The aim is a volume per atom of 10.95 Å³ (tolerance 0.01 Å³) for HfO2 (P4_2/nmc), to be reached by varying the biaxial strain in the (001) plane. Calculations use PBE in CP2K. No setting other than -1.5, -1, -0.5 and 0 % can be sampled.

The search begins at 0 %, with a result of 11.04 Å³. -0.5 % is chosen next because the value is too high and stretching a crystal usually gives it more volume. This run gives 10.95 Å³. No further adjustment is required, as this result meets the tolerance.